The search covers 12 crystals of space group P6_3/mmc and seeks an electronic permittivity of 4.00, within 0.20, using PBEsol in VASP for one candidate after another.

Earlier calculations provide the minimum direct gap of every candidate. The table shows these values.

```
candidate  minimum direct gap (eV)
CsMgBr3                        4.1
YAgO2                          2.9
LiAlO2                         3.9
Li3As                          1.8
NaNbS2                         1.4
ScInO3                         2.3
YAuO2                          2.6
CsCaBr3                        4.1
RbCdBr3                        2.7
LaAlO3                         3.4
CuScO2                         2.3
YCuO2                          2.7
```

The search relies on a trend from earlier results for crystals of space group P6_3/mmc: where the minimum direct gap is larger, the electronic permittivity is mostly lower.

A calculation for CsMgBr3, the first candidate, gives an electronic permittivity of 3.21. Too low. A candidate with a smaller minimum direct gap follows, namely LiAlO2 at 3.9 eV, and yields 3.06. LiAlO2 moves the result away from the target, which shows that the minimum direct gap alone does not decide the outcome. Since the value lies below the target, the search picks LaAlO3, whose minimum direct gap of 3.4 eV is smaller. It gives 4.08. This matches the target of 4.00, and the search ends after three runs.